## Screening crystals that contain germanium for a chosen effective electron mass

Which of these 9 crystals that contain germanium has an effective electron mass of 0.539 mₑ, within 0.010 mₑ? To answer that, the candidates were calculated one at a time with LDA in PySCF. For the crystal structures, a relaxation with another method, rev-vdW-DF2, was done first.

Here is the minimum direct gap of each candidate, taken from earlier calculations:

\begin{tabular}{lrr}
\hline
candidate & structure & minimum direct gap (eV) \\
\hline
GeI2 & CdI2 type & 1.91 \\
Ge3SnSe4 & Pm & 0.76 \\
Ge3SnO4 & Pm & 1.56 \\
Sc2Ge2Te5 & P-3m1 & 0.57 \\
GeSnCl4 & C2/m & 2.38 \\
Ge2SeS & P2\_1/m & 0.97 \\
GeBi4Te7 & P-3m1 & 0.36 \\
GeSnSe2 & P2\_1/m & 0.69 \\
Ge7SnTe3Se5 & Pm & 0.49 \\
\hline
\end{tabular}

Among crystals that contain germanium, a larger minimum direct gap has mostly gone with a larger effective electron mass in earlier results. I used that to guide the choice.

Starting with GeI2, the calculated effective electron mass is 0.267 mₑ. The value is too low. Going to a larger minimum direct gap leads to GeSnCl4 at 2.38 eV, which gives 0.537 mₑ. This crystal is the answer, since its result is within the tolerance of the target.